## Identifying, among crystals of four elements, a crystal of given Debye temperature

This search looks for a crystal with a Debye temperature of 172 K, within 20 K, among 12 crystals of four elements. Each candidate is calculated separately with MACE-MPA-0 as implemented in MACE 0.3.16.

The table below gives the known mean atomic mass of every candidate.

\begin{tabular}{lrr}
\hline
candidate & structure & mean atomic mass (u) \\
\hline
Al2GaAg3O6 & C2/m & 45.27 \\
Mg2ZrTiO6 & R3 & 28.37 \\
Ba2SrBiP & P4/mmm & 120.45 \\
Co3Pd3Si2Ge & Pm & 69.43 \\
SrRu2PbO6 & Fm-3m & 59.30 \\
Zn6CdTe5Se2 & R3m & 92.90 \\
ZnBeCdSe3 & P3m1 & 70.62 \\
Mg3Zn2CuO6 & Cm & 30.27 \\
CsRbPtCl6 & F-43m & 69.57 \\
ZnHg2Se2S & Cm & 109.43 \\
TaNbMoC3 & I4mm & 67.64 \\
MgAl4CdS8 & F-43m & 35.79 \\
\hline
\end{tabular}

The selection relies on a trend seen in earlier results for crystals of four elements: a higher mean atomic mass mostly accompanies a lower Debye temperature.

The first calculation, for TaNbMoC3, gives 635 K.

With the value too high, the next choice is Ba2SrBiP, whose mean atomic mass of 120.45 u is higher. The calculation gives 159 K.

The value is within the tolerance of the target, so this is the crystal that was looked for, and two runs were needed.